Using VASP with PBE+D3+U, we looked for the pressure at which ZnSnO2 (P4mm) attains a band gap of 1.11 eV, accepting results within 0.02 eV. All structures were taken from an earlier relaxation with PBE+D3(BJ). Runs are available at 0, 0.5, 1, 1.5 and 2 GPa and at no other settings.

Beginning at 0 GPa, we find 1.41 eV. Because the first run was already at a limit of the range and came out too high, the remaining choices all fall on one side. 1 GPa was next in line and produced 1.19 eV. The linear estimate based on the last two runs is about 1.36 GPa. Running at 1.5 GPa, the nearest setting on offer, gives 1.10 eV. This is close enough to 1.11 eV to satisfy the tolerance, and the search stops at this point.